Goal: a maximum zone-centre phonon frequency without LO shift of 282.48 cm⁻¹, with a tolerance of 20.00 cm⁻¹. Candidates: 10 crystals that contain tantalum. Method: MACE-MPA-0+D3(BJ) in MACE 0.3.16, one crystal per run. Known in advance, the mean atomic mass of each candidate is listed below:

| candidate | mean atomic mass (u) |
|---|---|
| LaScTa2O8 (Cm) | 56 |
| NaLiTaNbSe6 (R3) | 78 |
| TaNbTl2O6 (P4/mmm) | 78 |
| NaLiTaNbS6 (R3) | 50 |
| TaSbO5 (Pmmm) | 55 |
| Ta2Te2S9 (Fdd2) | 70 |
| NaLiTaNbO6 (R3) | 40 |
| MgTaNbO6 (P4_2nm) | 44 |
| ScTaPb2O6 (Pmm2) | 74 |
| LiTaN2 (R-3m) | 54 |

For crystals that contain tantalum, a higher mean atomic mass has mostly come with a lower maximum zone-centre phonon frequency without LO shift in earlier results, and the choice uses this. NaLiTaNbO6 comes first, with a maximum zone-centre phonon frequency without LO shift of 911.94 cm⁻¹. Too high. A crystal with a higher mean atomic mass comes next: NaLiTaNbSe6, at 78 u. It gives 275.58 cm⁻¹. This is the crystal that was looked for.